We look for a band gap of 1.49 eV, within 0.06 eV, among 13 crystals that contain germanium. Each candidate is calculated separately. The method is HSE06, the program PySCF. The atomic positions and cells had been relaxed with rev-vdW-DF2 before these runs.

The table gives the known mean atomic mass of each candidate.

```
candidate     structure  mean atomic mass (u)
GeSnTeSe             Pm                  99.5
GeSn3Se4          Pm-3m                  93.1
Ge3SnSe2S2           Pm                  69.8
GeSnS2           Cmc2_1                  63.9
Ge2Sn2TeSe2S         Pm                  87.5
GeSe               Pnma                  75.8
GeSnO2           Cmc2_1                  55.8
Ge3SnTeSe3           Pm                  87.6
GeSnO2             P4mm                  55.8
Ge2SeS           Pmc2_1                  64.1
Ge2Sn2TeSe3          Pm                  93.4
Ge3SnTeSeS2          Pm                  75.9
GeSiC2            P-6m2                  31.2
```

We choose the next candidate with a rule from earlier results. For crystals that contain germanium, the band gap is mostly smaller when the mean atomic mass is higher.

We start with GeSn3Se4. The result is 0.00 eV. The result is too low. A crystal with a lower mean atomic mass should help. We choose GeSnO2 (Cmc2_1), at 55.8 u, and get 2.22 eV. Linear estimate puts the mean atomic mass at about 68.1 u, so Ge3SnSe2S2 (69.8 u) is next. It gives 1.30 eV. The straight line through the last two results reaches the target at a mean atomic mass of about 66.9 u, and Ge2SeS (64.1 u) is closest among those left. It gives 1.48 eV. This crystal meets the target of 1.49 eV. The search ends after four runs.